# Adjusting the strain along [110] under uniaxial stress until Pt (fcc) has the required density

Goal: find the strain along [110] under uniaxial stress at which Pt (fcc) has a density of 21.400 g/cm³ (±0.007 g/cm³). All runs used PBEsol in GPAW 26.7.0. Runs are only available at 0, +1.5, +3 and +4.5 %.

At 0 % the result is 21.537 g/cm³. Since stretching a crystal usually lowers its density and the value so far is too high, +3 % is the next setting to try. It gives 21.431 g/cm³. The last two runs, joined by a straight line, put the target near +3.9 %. The closest available, +4.5 %, gives 21.403 g/cm³. That is close enough, so the search stops after three runs.